## Exercise: the volume per atom of AlCu (R-3m) as a function of the biaxial strain in the (0001) plane

Suppose we need AlCu (R-3m) with a volume per atom of 12.923 Å³, within 0.030 Å³. Which biaxial strain in the (0001) plane achieves this? Calculations with PBEsol in VASP 6.6.1 will tell. Calculations are available only at the following settings: -3, -2, -1 and 0 %.

To start, we try 0 %, which gives 13.318 Å³. Recall that stretching a crystal usually gives it more volume. The value so far being too high, the next run takes -2 %, and the result is 12.910 Å³. We have reached the target of 12.923 Å³ within the tolerance, so we stop. Between the runs, an interpolation puts exactly 12.923 Å³ at roughly -1.94 %.